## Finding a target formation energy among crystals that contain zirconium

Using PBEsol in VASP 6.6.1, I calculate the formation energy of 9 crystals that contain zirconium one by one until one comes to -2.55 eV/atom, within 0.09 eV/atom. For each candidate, the mean nearest-neighbour distance is known from earlier work, and I collect the values in the following table.

```json
[
  {"candidate": "ZrVSiGe (Pm)", "mean nearest-neighbour distance (Å)": 2.5264},
  {"candidate": "Zr2CO (P6_3/mmc)", "mean nearest-neighbour distance (Å)": 2.2866},
  {"candidate": "Zr2SiSnO8 (Pmmm)", "mean nearest-neighbour distance (Å)": 1.9643},
  {"candidate": "Zr2TaRuO8 (Imm2)", "mean nearest-neighbour distance (Å)": 2.0117},
  {"candidate": "ZrHf2Ti3Al2Ni (Pm)", "mean nearest-neighbour distance (Å)": 2.6589},
  {"candidate": "ZrGe2SnO6 (Fm-3m)", "mean nearest-neighbour distance (Å)": 2.1833},
  {"candidate": "Zr2HfGeO8 (Pmmm)", "mean nearest-neighbour distance (Å)": 2.0145},
  {"candidate": "Zr3TiNi4Sn4 (P-43m)", "mean nearest-neighbour distance (Å)": 2.5948},
  {"candidate": "Zr4AlInN2 (P-6m2)", "mean nearest-neighbour distance (Å)": 2.4463}
]
```

Earlier results for crystals that contain zirconium show that those with a larger mean nearest-neighbour distance mostly have a higher formation energy. I use this to choose the next candidate.

The first candidate is Zr3TiNi4Sn4, and its formation energy comes out as -0.70 eV/atom. Too high. The next candidate should have a smaller mean nearest-neighbour distance, so I pick Zr2HfGeO8 (2.0145 Å), which gives -3.03 eV/atom. By a straight line through the two latest results, the target should lie at a mean nearest-neighbour distance near 2.1340 Å. The remaining crystal closest to this is ZrGe2SnO6 (2.1833 Å). Its result is -1.64 eV/atom. After three runs, I have not found the crystal I am looking for. The results so far and the rule that guided the search put its mean nearest-neighbour distance between 2.0145 Å and 2.1833 Å, but none of the candidates I have not yet tried falls in that range. The closest result was for Zr2HfGeO8, at -3.03 eV/atom.